The question is which of 16 crystals of space group I-4m2 that contain selenium has a Debye temperature of 137.6 K, within 5.0 K. I calculated the Debye temperature for one candidate at a time, with PBE in VASP.

The volume per atom of every candidate is already known from earlier calculations. I have listed them below.

| candidate | volume per atom (Å³) |
|---|---|
| Mg2HgTe2Se | 32.49 |
| Zn3Se2S | 22.41 |
| Mg3Se2S | 25.55 |
| Zn4BeSe5 | 22.28 |
| Zn5Te2SeS2 | 24.38 |
| Mg5Se3S2 | 25.29 |
| MnSe | 24.51 |
| Mg5Te2SeS2 | 27.94 |
| Zn5TeSe2S2 | 23.27 |
| Hg5Te3Se2 | 34.42 |
| Cd5TeSe4 | 31.04 |
| ZnCd2Se3 | 27.63 |
| Cd5Te2SeS2 | 30.64 |
| Cd2HgSe2S | 28.85 |
| ScSnSe2I | 34.18 |
| Zn2HgTe2Se | 29.68 |

Earlier results tell us something about crystals of space group I-4m2 that contain selenium. When the volume per atom is larger, the Debye temperature is mostly lower. I relied on that.

The first candidate is Cd2HgSe2S. Its Debye temperature comes out as 173.4 K. The result is above the target. I moved to a crystal with a larger volume per atom, Cd5TeSe4 with 31.04 Å³. It comes out at 175.0 K. The rule of thumb doesn't hold for Cd5TeSe4. Its result moved away from the target, so volume per atom is not the whole story. We need to come down, so we try a larger volume per atom: Hg5Te3Se2 at 34.42 Å³, which gives 135.0 K. That matches the target of 137.6 K. The search ends with this crystal, after three runs.